This section determines which share of Ag replaced by Cu brings the mean nearest-neighbour distance of InAgS2 (Ama2) to 2.40 Å within 0.01 Å, using PBEsol in VASP 6.6.1. Calculations are available only at 0, 25, 50, 75 and 100 %.

A first calculation at 0 % yields 2.45 Å. A value that is too high at the extreme setting of the range leaves only one direction open. The search continued with 50 % and obtained 2.34 Å. A linear estimate from the last two runs places the target near 23 %. The closest setting that can be used is 25 %, and it yields 2.40 Å. This lies within the tolerance, and the search ends after three runs.